A crystal with a chosen minimum direct gap among crystals of space group Cm

To identify which of 13 crystals of space group Cm has a minimum direct gap of 0.457 eV within 0.100 eV, we calculate the candidates one at a time with HSE06@PBE in GPAW. We use crystal structures that were previously relaxed with PBE. The table below lists the mean atomic mass of each candidate, which is known beforehand.

\begin{tabular}{lr}
\hline
candidate & mean atomic mass (u) \\
\hline
Ge2BiSbTeSe4 & 102.2 \\
MgZn3O4 & 35.6 \\
Na4GeCS6 & 30.7 \\
Ca4LiGaAs4 & 53.7 \\
KAgN2O4 & 29.9 \\
Al3In2As3P2 & 59.7 \\
Ga4InAs4P & 72.4 \\
AlIn5P6 & 65.6 \\
Al2SbAs2P & 59.4 \\
Al6Ga2P7N & 33.3 \\
ZnBe5O6 & 17.2 \\
Mg2ZnSi3N6 & 23.5 \\
AlGa4InN6 & 42.1 \\
\hline
\end{tabular}

Earlier results for crystals of space group Cm show that those with a higher mean atomic mass mostly have a smaller minimum direct gap, and this trend guides the choice among the candidates.

1. The first candidate, Al3In2As3P2, gives 1.789 eV.
2. Being above the target, this points to a crystal with a higher mean atomic mass, and Ga4InAs4P, at 72.4 u, yields 0.808 eV.
3. To bring the value down, we select Ge2BiSbTeSe4, whose mean atomic mass of 102.2 u is higher, and obtain 0.427 eV.

The result identifies this crystal as the one sought.